**Setting the strain along [001] under uniaxial stress for a target band gap in AlAs (zinc blende)**

Which strain along [001] under uniaxial stress brings the band gap of AlAs (zinc blende) to 1.973 eV, give or take 0.009 eV? Runs with HSE06@PBE in GPAW settle it. These calculations start from structures that had already been relaxed with PBE. The available runs cover 0, +1.5, +3 and +4.5 % and nothing in between.

The first run, at 0 %, gives 2.147 eV. The search began at one boundary of the settings, where the value proved too high. Moving to the only side left, it tries +1.5 % and finds 2.090 eV. Drawing a straight line through the last two points puts the target near +4.6 %. The closest setting we can use is +4.5 %, and it yields 1.976 eV. This lies close enough to the target to end the search.